Using optB86b-vdW in VASP, we calculate the Fermi velocity of 14 crystals of four elements one by one until a value of 5.6 ×10⁵ m/s, within 0.3 ×10⁵ m/s, is found.

The table below lists the mean nearest-neighbour distance of each candidate, as known from earlier calculations.

```
candidate  structure  mean nearest-neighbour distance (Å)
TaAlCoCu        Pmm2                                2.445
LiZnAuSn       F-43m                                2.845
LiMgAuPd       F-43m                                2.745
AlCoCuW         P4mm                                2.472
MnNiPdPt        Pmmm                                2.652
CuPtIrRu        P3m1                                2.639
LiMgHgPd       F-43m                                2.801
TiAlCoCu        Pmm2                                2.414
InCoAgPd        P3m1                                2.688
TaNbAsP         Imm2                                2.558
NiPdSiGe        Pmm2                                2.383
NiCuPdSn        Pmmm                                2.674
TaAlCN          P3m1                                1.994
NaTiBrN          R3m                                2.374
```

The search is guided by a trend seen in earlier results for crystals of four elements, namely that those with a larger mean nearest-neighbour distance mostly also have a higher Fermi velocity.

Our first calculation is for LiMgHgPd, and the result is 9.5 ×10⁵ m/s.

This is too high, so the next candidate should have a smaller mean nearest-neighbour distance. We take AlCoCuW, with a mean nearest-neighbour distance of 2.472 Å, and obtain 3.5 ×10⁵ m/s.

A linear estimate based on the last two points places the target at a mean nearest-neighbour distance of roughly 2.587 Å. We therefore calculate TaNbAsP, whose mean nearest-neighbour distance of 2.558 Å is closest, and obtain 3.2 ×10⁵ m/s.

Contrary to the rule of thumb, TaNbAsP takes us further from the target. The mean nearest-neighbour distance evidently does not decide the matter alone, and we continue. We are below the target, so a crystal with a larger mean nearest-neighbour distance comes next. For LiMgAuPd, with 2.745 Å, the value is 8.4 ×10⁵ m/s.

Drawing a straight line through the last two results, we expect the target near a mean nearest-neighbour distance of 2.644 Å. The closest remaining candidate is CuPtIrRu (2.639 Å), which yields 4.0 ×10⁵ m/s.

A straight line through the last two results puts the target at a mean nearest-neighbour distance of about 2.678 Å. Of the candidates left, NiCuPdSn comes nearest, at 2.674 Å, and it gives 5.8 ×10⁵ m/s.

This is close enough to the target of 5.6 ×10⁵ m/s, so this is the crystal we set out to find.